The goal is a refractive index of 1.56, with a tolerance of 0.04, among 12 crystals of space group Pnma. We work through them one by one with PBEsol calculations in VASP 6.6.1. We can start from what earlier calculations tell us, namely the band gap of each candidate:

| candidate | band gap (eV) |
|---|---|
| SrHfO3 | 4.182 |
| LiZnF3 | 3.951 |
| CsClO3 | 5.557 |
| SrZrO3 | 3.730 |
| ScHO2 | 4.678 |
| PbBr2 | 3.051 |
| GaHO2 | 3.586 |
| NaMgF3 | 6.872 |
| KNaTe | 1.982 |
| BaI2 | 3.159 |
| NaNbO3 | 2.023 |
| BaH2 | 2.534 |

For crystals of space group Pnma, the band gap and the refractive index have mostly moved in opposite directions in earlier results: a larger band gap, a lower refractive index. That tells us where to look next. Let's begin with KNaTe. Its refractive index is 2.12. We're over the target, so the next candidate should have a larger band gap. SrHfO3 has 4.182 eV, and it comes out at 2.11. The value is above the target, so we move to NaMgF3, with its larger band gap of 6.872 eV. It gives 1.40. The value is below the target, so we move to CsClO3, with its smaller band gap of 5.557 eV. It gives 1.52. So this crystal is the match, and the search ends after four runs.